# Searching crystals of three elements for a target transverse speed of sound

To determine which of 12 crystals of three elements has a transverse speed of sound of 1.749 km/s (tolerance 0.100 km/s), successive PET-OMat-S+D3(BJ) calculations were performed in UPET, one candidate at a time.

The mean atomic mass, which is already known for every candidate, is listed below.

```
candidate         mean atomic mass (u)
YScN2 (I4_1/amd)                  40.5
MgVO3 (Cmcm)                      24.6
BiSb7Te12 (R3m)                  129.6
CsCdP (P4/nmm)                    92.1
Au3SbS3 (R3c)                    115.5
Si3Ge3N8 (C2)                     29.6
Sr3SbCl3 (Pm-3m)                  70.1
LaYSe3 (Pnma)                     92.9
TaNbBi2 (C2)                     173.0
Ga7Sb3As4 (R3m)                   82.4
Ti3Si3N8 (P-6)                    24.3
Sc2InN3 (I4/mmm)                  41.1
```

In previous work on crystals of three elements, crystals with a higher mean atomic mass were found for the most part to have a lower transverse speed of sound. This observation informed the order in which candidates were examined. Sc2InN3 was calculated first, with a transverse speed of sound of 4.662 km/s. With the result above the target, the search moved to BiSb7Te12, whose mean atomic mass is higher at 129.6 u, and obtained 1.524 km/s. Linear estimation from the two most recent results points to a mean atomic mass of about 123.3 u. Among the remaining crystals, Au3SbS3, with 115.5 u, is closest and gave 1.382 km/s. Au3SbS3 did not follow the expected trend and moved the result away from the target. Since the mean atomic mass evidently does not account for everything, further candidates were calculated. Since the value was too low, CsCdP was calculated next, its mean atomic mass of 92.1 u being lower. The result was 1.757 km/s. As the value lies within the tolerance, this is the crystal sought, found after four runs.